Using GPAW with PBEsol, we search for the biaxial strain in the (001) plane at which the mean nearest-neighbour distance of SiGeSn2 (P-4m2) equals 2.612 Å within 0.001 Å. Calculations can only be run at the following settings: -1, -0.5, 0, +0.5 and +1 %.

At +1 %, the first calculation gives 2.622 Å. The value so far is too high. Since stretching a crystal usually moves its atoms apart, the next setting should be +0.5 %, which gives 2.617 Å.

From a straight line through the two most recent points, the target lies near 0.00 %. At 0 %, the nearest available setting, the result is 2.613 Å. As this falls within the tolerance, we stop the search, having made three runs in total.